Using PBE in CP2K, we determine the biaxial strain in its plane at which NiPtO4 (single layer) attains a mean nearest-neighbour distance of 1.947 Å, to within 0.002 Å. We compute this quantity only at 0, +1, +2 and +4 %.

A first calculation at +4 % gives 1.972 Å. The value so far is too high. Since stretching a crystal usually moves its atoms apart, the next run uses +2 %, which gives 1.951 Å. This moves toward the target without reaching it. A further step to +1 % gives 1.942 Å. Neither +1 % nor +2 % yields a result within the tolerance, although the target of 1.947 Å lies between them. We report +2 % as the closest, with 1.951 Å, and a straight line through both results meets the target at about +1.6 %.